Using PET-MAD-S 1.6 in UPET, we look for the biaxial strain in the (10-10) plane that brings the density of AlGa2SbAs2 (P3m1) to 4.75 g/cm³, allowing a tolerance of 0.01 g/cm³. It should be kept in mind that the calculations were restricted to 0, +1, +2 and +3 %.

We begin at 0 %, where the calculation yields 4.88 g/cm³. The current value is too high, and the physics offers a clear guide here: stretching a crystal usually lowers its density. Following this, the search turns to +2 %, where the value is 4.75 g/cm³. With the result now inside the tolerance, the search ends. It required two runs in all.